### Finding the pressure that gives Si3Ge (P3m1) the wanted maximum zone-centre phonon frequency without LO shift

In this exercise, the pressure is varied until the maximum zone-centre phonon frequency without LO shift of Si3Ge (P3m1) lies within 0.60 cm⁻¹ of 496.66 cm⁻¹. The maximum zone-centre phonon frequency without LO shift is calculated with PBEsol in GPAW 26.7.0. You may choose from 0, 0.5, 1 and 2 GPa, and no other settings are possible.

A first calculation at 0.5 GPa yields 493.25 cm⁻¹.

At this point the result is too low, but one run cannot show the direction. A second run at 2 GPa yields 502.19 cm⁻¹.

Drawing a straight line through the last two results gives an estimate of about 1.07 GPa. We run at 1 GPa, the nearest available setting, and get 496.28 cm⁻¹.

That is close enough to 496.66 cm⁻¹ to lie within the tolerance, so the search stops after three runs.